A target change in volume per atom among point defects in crystals that contain sulfur

This part of the data set looks for a crystal among 10 point defects in crystals that contain sulfur whose change in volume per atom is 1.39 %, to within 0.10 %. Candidates are calculated one after the other with SevenNet-l3i5+D3(BJ) in SevenNet 0.13.0.

The following table lists the candidates together with their distance to the site's neighbours, which earlier calculations had already provided.

| candidate | crystal structure | defect | mean distance to neighbours (Å) |
|---|---|---|---|
| Sb2Te2S | R3m | Br-doped, cell of 35 atoms | 3.0731 |
| Cu2ZnSnS4 | I-42m | Hg-doped, cell of 32 atoms | 2.5324 |
| GaIn3S4 | P3m1 | Sn-doped, cell of 32 atoms | 2.6320 |
| Ga2In2Se3S | P3m1 | 16.7% As | 2.4284 |
| GaIn3Se3S | P3m1 | Te-doped, cell of 32 atoms | 2.8176 |
| Y2CS | R-3m | N-doped, cell of 28 atoms | 2.4941 |
| MoSnS4 | P-6m2 | Bi-doped, cell of 24 atoms | 2.6437 |
| PtSeS | P3m1 | Al-doped, cell of 24 atoms | 2.5111 |
| Hf2Se3S | P3m1 | Br-doped, cell of 24 atoms | 2.7797 |
| WMoS4 | R3m | Cr-doped, cell of 24 atoms | 2.3250 |

Since earlier results for point defects in crystals that contain sulfur show that those with a larger distance to the site's neighbours mostly also have a larger change in volume per atom, the distance to the site's neighbours served as a guide in choosing the next candidate.

The search begins with N-doped Y2CS, and the calculation gives -0.67 %. The value falls short, so Br-doped Hf2Se3S is calculated next, as its distance to the site's neighbours of 2.7797 Å is larger. This gives 1.41 %. This crystal is therefore the one the search was looking for, found after two runs.